The question is at which share of O replaced by Se the lattice parameter a of GeO2 (P3_121) reaches 6.01 Å, within 0.02 Å. Calculations with PBEsol in the unnamed plane-wave code answer it. Calculations can be performed at 0, 66.7, 83.3 and 100 % and at no other setting.

Run 1: 66.7 %. Result: 5.93 Å. The value is too low. A single run cannot show the direction. So a second run is made at 83.3 %, giving 6.01 Å. This matches the target of 6.01 Å closely enough. The search ends.